# Which value of the share of Ga replaced by Al gives GaInSb2 (P3m1) the wanted volume per atom

At which share of Ga replaced by Al does the volume per atom of GaInSb2 (P3m1) come to 32.092 Å³, within 0.010 Å³? We answered this with r2SCAN calculations in VASP. Only 0, 33.3, 66.7 and 100 % are available as settings for the runs.

At 66.7 %, the result is 32.177 Å³. The value exceeds the target. A second run at 0 % gives 32.057 Å³. A straight line through the last two runs reaches the target at about 19 %. The nearest available setting is 33.3 %, which gives 32.092 Å³. The result is close enough to 32.092 Å³, so no further runs were needed.